At which biaxial strain in the (001) plane does the density of SnPbI2Br2 (Pm) come to 5.309 g/cm³, within a tolerance of 0.005 g/cm³? Calculations with rev-vdW-DF2, carried out in Quantum ESPRESSO 7.5, are used to answer this. Runs were possible at 0, +0.8, +1.6 and +2.4 % only, and the discussion below is confined to these settings.

Beginning at 0 %, the first run returns 5.352 g/cm³. At +1.6 %, the calculation gives 5.279 g/cm³. This setting was selected because the preceding value was too high and because stretching a crystal usually lowers its density. A linear estimate based on the last two runs places the target near +0.94 %. The closest setting that can be used is +0.8 %, and there the result is 5.311 g/cm³. This lies within the tolerance, and the search therefore ends after three runs.

All calculations discussed in this section are summarised below in chronological order.

| strain (%) | density (g/cm³) |
|---|---|
| 0 | 5.352 |
| 1.6 | 5.279 |
| 0.8 | 5.311 |